This search seeks the biaxial strain in the (001) plane for which InBP2 (P-4m2) has a volume per atom of 18.81 Å³, with a tolerance of 0.04 Å³. Each run is a PBE calculation performed in Quantum ESPRESSO. Calculations are available only at the following settings: 0, +1, +2 and +3 %.

Starting at 0 %, one obtains 18.06 Å³. So far the value is too low. It is known that stretching a crystal usually gives it more volume. The search therefore moves to +1 %, and the result is 18.30 Å³.

According to a linear estimate based on the last two runs, the target should be met at about +3.1 %. At +3 %, the nearest setting that can be used, the result is 18.78 Å³. With this result inside the tolerance, the search is complete after three runs.